# Which of the crystals of space group Amm2 has the wanted minimum direct gap

Question: which of 11 crystals of space group Amm2 has a minimum direct gap of 3.41 eV, within 0.08 eV? The minimum direct gap is calculated with TPSS in VASP, one candidate at a time. All crystal structures had been relaxed with another method, PBEsol, before these runs. The table gives the known mean atomic mass for every candidate.

| candidate | mean atomic mass (u) |
|---|---|
| Sr2ZrTiO6 | 41.03 |
| Ba2ZrTiO6 | 50.97 |
| ZrTiPb2O6 | 64.95 |
| TiSnPb2O6 | 67.70 |
| MgZnCd2O4 | 47.31 |
| Ag5PS4Cl2 | 64.12 |
| BaZr2PbO6 | 62.30 |
| Ba2TiPbO6 | 62.57 |
| ZrHf2TiO8 | 52.01 |
| Zn3CdSe4 | 78.05 |
| Ca2ZrTiO6 | 31.52 |

The choice is guided by earlier results for crystals of space group Amm2: a higher mean atomic mass has mostly come with a smaller minimum direct gap.

First up is TiSnPb2O6, at 2.27 eV. To go up, the next choice is Ba2ZrTiO6, whose mean atomic mass of 50.97 u is lower. It gives 3.21 eV. Linear estimate: a mean atomic mass of about 47.41 u. Nearest remaining candidate MgZnCd2O4 (47.31 u), result 0.47 eV. The result for MgZnCd2O4 moved away from the target, against the rule of thumb, so mean atomic mass is not all that counts. The search goes on. Since the result falls short of the target, the next candidate is chosen with a lower mean atomic mass. This is Ca2ZrTiO6, with a mean atomic mass of 31.52 u, and its calculation yields 3.46 eV. The result meets the target of 3.41 eV, which ends the search with this crystal.